## Screening crystals that contain zinc for a prescribed minimum optical phonon frequency

This search goes through 11 crystals that contain zinc to find a minimum optical phonon frequency of 31.79 cm⁻¹ within 6.00 cm⁻¹. The calculations use PBE in VASP, one candidate at a time. Previous calculations give the bulk modulus of all candidates. They are shown in the following table.

\begin{tabular}{lrr}
\hline
candidate & structure & bulk modulus (GPa) \\
\hline
Zn2Cd2TeS3 & P3m1 & 51 \\
LiZn2Ru & Heusler & 109 \\
MgZnO2 & Pmc2\_1 & 122 \\
Zn5Te2SeS2 & Imm2 & 55 \\
Mg5Zn2O7 & I4/mmm & 156 \\
Zn2Be2SeS3 & P3m1 & 74 \\
MgZn3Cd2O6 & C222 & 113 \\
MgZnO2 & P-6m2 & 132 \\
Zn2AlNi3 & P4/mmm & 151 \\
ZnCdHgS3 & Cm & 57 \\
Mg3Zn2CdS6 & P3m1 & 59 \\
\hline
\end{tabular}

We rely on a trend found in earlier results for crystals that contain zinc. A higher bulk modulus there mostly comes with a higher minimum optical phonon frequency. This trend informs which candidate to try.

For Zn2Be2SeS3, the first candidate, the minimum optical phonon frequency is 51.23 cm⁻¹. This result is too high, so the next candidate should have a lower bulk modulus. It is Mg3Zn2CdS6, with a bulk modulus of 59 GPa, and gives 31.20 cm⁻¹. The result agrees with the target of 31.79 cm⁻¹ within the tolerance. This crystal is the one looked for.